One at a time, 11 crystals of space group R-3m are examined with rev-vdW-DF2 in VASP 6.6.1 to find a crystal whose density comes to 3.11 g/cm³, within 0.20 g/cm³. As a guide, the following table gives the mean atomic mass of each crystal, already known.

\begin{tabular}{lr}
\hline
candidate & mean atomic mass (u) \\
\hline
Sr2N & 63 \\
BS & 21 \\
LuTlSe2 & 134 \\
Bi2Te2Se & 150 \\
Ga2GeTe4 & 103 \\
Bi2Se2S & 122 \\
Pt3Te4 & 157 \\
GaPbTe & 135 \\
Ga2GeSe4 & 75 \\
FeCl2 & 42 \\
Ga2GeS4 & 49 \\
\hline
\end{tabular}

In crystals of space group R-3m, as earlier calculations show, a higher mean atomic mass mostly coincides with a higher density. The search takes this tendency as its guide.

The first candidate is LuTlSe2, whose density comes out as 8.06 g/cm³. The result exceeds the target, and the search turns to a lower mean atomic mass. The choice is FeCl2, at 42 u, which yields 3.44 g/cm³. With the value above the target, BS is chosen for its lower mean atomic mass of 21 u. Its result is 2.62 g/cm³. The results gathered so far, read alongside the guiding rule, place the mean atomic mass of the sought crystal somewhere between 21 u and 42 u. No untested candidate sits within those bounds, and so the search ends here. The closest value came from FeCl2, with 3.44 g/cm³.